This section determines, by PBE0@PBE calculations in GPAW, the biaxial strain in its plane for which the band gap of Bi2Te3 (single layer) is 2.080 eV, within 0.020 eV. These calculations used structures relaxed in advance with PBEsol. Results may be obtained at -1, -0.5, 0, +0.5 and +1 %, but not at intermediate or other settings.

The initial run is made at 0 % and gives 2.026 eV. This value is too low, and a single run does not show which way to go. A second run is therefore made at -1 %, giving 2.220 eV. A straight line through the last two runs reaches the target at about -0.28 %. The nearest available setting, -0.5 %, gives 2.082 eV. As this is within the tolerance of the target value, no further runs were made. The search required three runs.